We seek the biaxial strain in the (100) plane at which the mean nearest-neighbour distance of TaNb3C4 (Pmm2) reaches 2.241 Å within 0.002 Å, using calculations with PET-MAD-S 1.6 in UPET. Calculations are available only at 0, +1.2, +2.4 and +3.6 %.

The first run, at 0 %, gives 2.229 Å. The value so far is too low. Since stretching a crystal usually moves its atoms apart, the next setting is +2.4 %, which gives 2.251 Å.

A straight line through the last two runs reaches the target at about +1.3 %. The nearest available setting, +1.2 %, gives 2.241 Å. With 2.241 Å at +1.2 %, the target of 2.241 Å is reached after three runs.